I ran PBEsol in VASP 6.6.1 to find the pressure at which Au4NF (P-43m) reaches a maximum zone-centre phonon frequency without LO shift of 708.6 cm⁻¹. The tolerance was 4.0 cm⁻¹. The settings available to me are 0, 2.5, 5 and 10 GPa, and nothing in between.

The first run, at 0 GPa, gives 671.8 cm⁻¹.

My first run sat at the very end of the available settings. Its value came out too low. So the search can only move in one direction. I ran 5 GPa next. The result is 709.7 cm⁻¹.

That is close enough to the target of 708.6 cm⁻¹, and I stopped there.